# Finding the share of Si replaced by Sn that gives Mg2Si (antifluorite) the wanted lattice parameter a

We look for the share of Si replaced by Sn at which Mg2Si (antifluorite) has a lattice parameter a of 6.58 Å, within 0.02 Å, and run PBE calculations in GPAW to find it. The workflow accepts only 0, 25, 50, 75 and 100 % as settings, so the answer has to come from this list.

We start at 0 % and get 6.36 Å.
Our first run sits at an extreme setting, and its value comes out too low. Only settings on one side remain, so we try 50 % next, which gives 6.58 Å.
That is close enough to the target of 6.58 Å, and the search ends.